Setting the volume per atom of GaPb3 (P6_3/mmc) by biaxial strain in the (0001) plane

At which biaxial strain in the (0001) plane does the volume per atom of GaPb3 (P6_3/mmc) reach 30.054 Å³, within 0.050 Å³? PBE calculations in VASP 6.6.1 are used to find out. Runs are available only at 0, +1, +2 and +3 %.

A first calculation at 0 % yields 29.309 Å³.

Because stretching a crystal usually gives it more volume, a value that is too low calls for a move toward +1 %. That run gives 29.697 Å³.

A linear estimate from the last two runs puts the target near +1.9 %. The closest setting available is +2 %, and it yields 30.032 Å³.

This meets the target: at +2 %, the value is 30.032 Å³, after three runs.

The complete set of runs, in the order they were made, appears in the table below.

```
strain (%)  volume per atom (Å³)
0                         29.309
1                         29.697
2                         30.032
```